## Finding the biaxial strain in the (0001) plane that gives Si3Ge (R3m) a chosen maximum zone-centre phonon frequency without LO shift

For Si3Ge (R3m), we need the biaxial strain in the (0001) plane at which its maximum zone-centre phonon frequency without LO shift comes to 473.3 cm⁻¹ within 3.0 cm⁻¹. We find it with PBE runs in VASP 6.6.1. The available settings are -3, -1.5, 0, +1.5 and +3 %, and runs are limited to these.

At 0 %, the first result is 481.8 cm⁻¹. The value is above the target. With only one point, the direction is unclear, so we try -1.5 % and get 497.2 cm⁻¹. From a straight line through the two latest results, the target should lie near +0.8 %. The closest setting, +1.5 %, gives 467.5 cm⁻¹. No setting reaches the target. 0 % and +1.5 % are neighbours, and 473.3 cm⁻¹ lies between their results, yet neither falls within the tolerance. The closest is +1.5 %, with 467.5 cm⁻¹, and a straight line between the two results meets the target at about +0.9 %.

For reference, all runs appear in the following table in order of execution.

| strain (%) | max. phonon at Γ, no LO shift (cm⁻¹) |
|---|---|
| 0 | 481.8 |
| -1.5 | 497.2 |
| 1.5 | 467.5 |